Finding the pressure that gives ZrRu (CsCl type) a chosen density

At which pressure does the density of ZrRu (CsCl type) reach 9.475 g/cm³, to within 0.020 g/cm³? Calculations with PBE in SIESTA are used to find out. Calculations can be run only at the following settings: 0, 2, 4 and 8 GPa.

The first run, at 0 GPa, gives 9.104 g/cm³. As things stand the result is too low. We know that pressure raises the density, and this points towards 4 GPa. That setting gives 9.296 g/cm³. A straight line through the last two runs reaches the target at about 7.7 GPa. The nearest available setting is 8 GPa, which gives 9.478 g/cm³. That is close enough to the target to count, and the search ends here.